The question was which of 9 crystals of space group Pmm2 has an effective hole mass of 0.258 mₑ, within 0.020 mₑ. The effective hole mass had to be calculated with r2SCAN in the unnamed plane-wave code for one candidate at a time.

As a starting point, here are the minimum direct gaps of the candidates from earlier calculations.

```json
[
  {"candidate": "Al2In4AsP5", "minimum direct gap (eV)": 1.6},
  {"candidate": "AlGa2InSb4", "minimum direct gap (eV)": 0.5},
  {"candidate": "SrTiSnPbO6", "minimum direct gap (eV)": 3.2},
  {"candidate": "Al2GaInSb4", "minimum direct gap (eV)": 0.9},
  {"candidate": "HfSnPb2O6", "minimum direct gap (eV)": 3.1},
  {"candidate": "AlTlAsP", "minimum direct gap (eV)": 0.5},
  {"candidate": "Cs2Sn2Br3Cl3", "minimum direct gap (eV)": 1.1},
  {"candidate": "Al5InAs6", "minimum direct gap (eV)": 1.6},
  {"candidate": "AlGaAsP", "minimum direct gap (eV)": 1.8}
]
```

Among crystals of space group Pmm2, a larger minimum direct gap has mostly gone together with a larger effective hole mass in earlier results, and this guided the search.

For SrTiSnPbO6, the first candidate, the result was 0.674 mₑ. To bring the value down, the next crystal needed a smaller minimum direct gap. I took Al2In4AsP5, with 1.6 eV, and the result was 0.227 mₑ. That is too low, so I took a crystal with a larger minimum direct gap next: AlGaAsP, with a minimum direct gap of 1.8 eV. It gave 0.246 mₑ. This result, 0.246 mₑ for AlGaAsP, is within the tolerance, so the search ended after three runs.